At which pressure does the lattice parameter c of GaIn3Se3S (P3m1) come to 16.25 Å, within 0.05 Å? Calculations with PET-OMat-S+D3(BJ), run in UPET 0.3.1, are used to answer this. Runs are restricted to the settings 0, 2, 4 and 8 GPa.

The first run is made at 2 GPa. Result: 15.80 Å. So far the result is too low. It is known that pressure usually shortens the lattice parameters. The next setting was therefore 0 GPa, which gave 16.26 Å. With this, the target of 16.25 Å is matched within the tolerance. The search ends here.